Using PBEsol in VASP 6.6.1, we searched among 16 crystals that contain gallium for one whose band gap is 0.726 eV, allowing a deviation of 0.090 eV, and calculated the candidates one by one. As a starting point, the formation energy of each candidate, obtained in earlier calculations, is given in the table below.

```
candidate   structure  formation energy (eV/atom)
Ga7Sb2P5          R3m                       −0.25
ScGa2In3P6         Cm                       −0.34
GaPt2Sb        Pmn2_1                       −0.52
YSc2GaN4         Pmmm                       −1.48
YGaIn2O6        P-6m2                       −2.11
Al3GaBiSb3       Pmm2                       −0.05
CaGaN          P4/nmm                       −0.82
Al2GaIn3P6       P3m1                       −0.33
GaBiH6          Fm-3m                        0.34
YGaN2             R3m                       −0.89
Ga3InSb3P          Pm                       −0.10
YAl2GaO6           Cm                       −2.86
GaIn2Te3        P-3m1                       −0.26
ScAl2Ga3N6      P-4m2                       −1.06
Ga2InN3          C222                       −0.38
AlGaS3            R32                       −0.83
```

The selection was guided by the trend seen earlier for crystals that contain gallium, in which a higher formation energy mostly comes with a smaller band gap.

Our starting point was GaBiH6, for which the calculation gave 0.000 eV. The result was too low. We therefore chose a candidate with a lower formation energy, Al2GaIn3P6 with −0.33 eV/atom, and obtained 0.802 eV. With this result the sought crystal had been found, and no further candidates were examined.